The biaxial strain in the (001) plane is varied until the density of Al2O3 (C2/m) comes to 3.53 g/cm³, within 0.01 g/cm³. The runs use PET-OMAD-S in UPET. The available settings are 0, +0.5, +1 and +1.5 %, and no others can be run.

Starting at 0 %, the calculation gives 3.59 g/cm³.

So far the result is too high. It is known that stretching a crystal usually lowers its density. This points to +0.5 % as the next setting, which gives 3.56 g/cm³.

Drawing a straight line through the last two results puts the target near +1.00 %. The next run is at +1 %, the nearest setting available, and gives 3.53 g/cm³.

That lies within the tolerance around the target of 3.53 g/cm³. The search stops here.